Tuning the density of ScRuGe (P-62m) by biaxial strain in the (0001) plane

We look for the biaxial strain in the (0001) plane that brings the density of ScRuGe (P-62m) to 8.038 g/cm³, within 0.010 g/cm³, calculating each setting with LDA in VASP 6.6.1. The settings available for the runs are -3.6, -2.4, -1.2 and 0 %, and no others.

At 0 %, the first result is 7.845 g/cm³.

Our value is too low, and stretching a crystal usually lowers its density. The search therefore moves to -2.4 %, where we get 7.973 g/cm³.

Following a straight line through the two latest results, the target should lie near -3.6 %. The run at -3.6 %, the nearest setting, gives 8.036 g/cm³.

This meets the target of 8.038 g/cm³ within the tolerance. The search is complete.